We seek the strain along [1-100] under uniaxial stress at which Ru (hcp) has a volume per atom of 13.53 Å³, within 0.02 Å³. The answer comes from r2SCAN calculations in the unnamed code. The calculations can be done at 0, +1.2, +2.4 and +3.6 % only.

A first run at 0 % gives 13.49 Å³. The value so far is too low. It is known that stretching a crystal usually gives it more volume. The next run therefore used +1.2 % and gave 13.58 Å³. The search stops here with no match. The results for 0 % and +1.2 % enclose the target of 13.53 Å³, but neither is close enough. Of the two, 0 % is closer, with 13.49 Å³. A linear estimate puts the target at about +0.5 %.